This entry seeks the biaxial strain in the (100) plane at which Si3GeO8 (C2/m) has a band gap of 3.65 eV. A deviation of 0.02 eV is accepted. The runs use PBEsol in GPAW 26.7.0. The permitted settings are -1, -0.5, 0, +0.5 and +1 %. Runs at other settings are not possible.

At 0 % the result is 3.85 eV.
The value is too high. One run gives no direction. The second run, at -0.5 %, yields 3.95 eV.
A straight line through the two latest points reaches the target at roughly +1.00 %. The setting +1 % comes closest. The run there gives 3.66 eV.
This lies within the tolerance, and the search ends.